Among 13 crystals of space group Pmn2_1, we look for one with a volume per atom of 9.230 Å³, to within 0.600 Å³. Each candidate is calculated in turn with PBEsol, using SIESTA.

For every candidate we already have the mean atomic mass, and the table gives it.

```
candidate	mean atomic mass (u)
InCu2Sb	90.9
SnGeSiC	57.9
ZnBeO2	26.6
InCuSe2	84.1
CrCS	32.0
NiPdSi2	55.3
TiNiSi2	40.7
Ga2InSbAsP	80.3
TiNbN	51.6
TaNbO5	50.6
TiSiSnC	51.7
NbCo2NiSi2	54.3
AlInSe2	74.9
```

We are guided by earlier results for crystals of space group Pmn2_1, in which those with a higher mean atomic mass mostly show a larger volume per atom.

The first candidate is InCuSe2, and its volume per atom comes out as 25.025 Å³.

Since the value is too high, we pick a candidate with a lower mean atomic mass. That is ZnBeO2, at 26.6 u, which yields 9.008 Å³.

That matches the target of 9.230 Å³, so this crystal is the one sought.